Crystals that contain oxygen: screening by density

This section searches 12 crystals that contain oxygen for one whose density is 5.35 g/cm³, within 0.10 g/cm³. Each candidate is calculated separately with PET-OMat-S in UPET. The mean atomic mass of each candidate is already known and is listed below.

| candidate | structure | mean atomic mass (u) |
|---|---|---|
| Mg5ZnO6 | P2/m | 23.6 |
| LiNbO3 | R3c | 29.6 |
| SrCaTaAlO6 | F-43m | 43.2 |
| GdVO4 | I4_1/amd | 45.4 |
| MgTiCu2O4 | P-6m2 | 32.9 |
| Re3MoO12 | P4/mmm | 52.9 |
| Y2SO2 | P-3m1 | 48.4 |
| Ta2O5 | Cmmm | 63.1 |
| GeO2 | I4/mmm | 34.9 |
| Sc2O3 | C2/m | 27.6 |
| Ca2VAsO6 | I4/m | 30.2 |
| Li2Sb2Te3O3 | R3 | 68.8 |

Earlier results for crystals that contain oxygen show that a higher mean atomic mass mostly goes with a higher density. This tendency guided the choice of candidates. For the first candidate, Mg5ZnO6, the density comes out as 4.02 g/cm³. To raise the result, a candidate with a higher mean atomic mass is selected: GeO2 (34.9 u), giving 2.67 g/cm³. The calculation for GeO2 moved the result away from the target, in contradiction to the rule of thumb. The mean atomic mass alone does not decide the outcome, and further candidates are calculated. To raise the result, a candidate with a higher mean atomic mass is selected: Li2Sb2Te3O3 (68.8 u), giving 5.30 g/cm³. Li2Sb2Te3O3 yields 5.30 g/cm³, which satisfies the target of 5.35 g/cm³, and the search ends after three runs.